# Which of the crystals of four elements has the wanted Young's modulus

I looked for a crystal among 8 crystals of four elements whose Young's modulus is 26.5 GPa, allowing 5.0 GPa either way, using PBE in Quantum ESPRESSO 7.5 on one candidate at a time. For reference, here is the mean nearest-neighbour distance of every candidate from earlier calculations.

```
candidate  structure  mean nearest-neighbour distance (Å)
Mg2ZnCdS4      I-42m                                 2.42
AlInCdO4         R3m                                 2.02
SrPbS2O6          Pm                                 1.77
RbMgScN2       P-4m2                                 2.34
YAlGaN3           Cm                                 1.98
Cd3HgSeS3       P3m1                                 2.59
LaSc2AlN4       P2/m                                 2.20
Cd4PTe2Br       Pmm2                                 2.66
```

For crystals of four elements, earlier results suggest that the Young's modulus is mostly lower when the mean nearest-neighbour distance is larger. I pick the next candidate with this in mind.

My first calculation is for SrPbS2O6. The result is 61.4 GPa. The result is too high. Next is YAlGaN3, whose mean nearest-neighbour distance is larger at 1.98 Å, and it gives 174.7 GPa. The rule of thumb fails for YAlGaN3: the result moved away from the target. Clearly the mean nearest-neighbour distance is not all that matters. I keep searching. To bring the value down I go to a larger mean nearest-neighbour distance: Cd4PTe2Br at 2.66 Å gives 25.0 GPa. That matches the target of 26.5 GPa, so the search ends here after three runs.